### How we set the strain normal to the plane of CdSe (wurtzite) by changing the biaxial strain in the (10-10) plane

The question was at which biaxial strain in the (10-10) plane the strain normal to the plane of CdSe (wurtzite) would reach 2.3 %, within 0.2 %, and we answered it with PBEsol calculations in the unnamed code. Only the settings -2, -1, +1 and +2 % are admissible for the calculations.

We started at -1 % and got 1.1 %.

Since a crystal that is stretched in a plane usually gets thinner across it, and our value was too low, we went to -2 % next. It came out at 2.3 %. This result was close enough to the target of 2.3 %, and the search ended after two runs.